Share of S replaced by Te needed for a given lattice parameter a in W2MoSe2S4 (single layer)

This search looks for the share of S replaced by Te at which the lattice parameter a of W2MoSe2S4 (single layer) comes to 3.4088 Å, to within 0.0100 Å. Stillinger-Weber calculations, run in LAMMPS. The available settings are 0, 25, 50, 75 and 100 %, and no others can be run.

The first calculation, at 100 %, returns 3.4630 Å. Too high on the first run, which already used an extreme setting. The search can only continue on the opposite side. 75 % gives 3.4026 Å. This result is close enough to 3.4088 Å, and the search ends.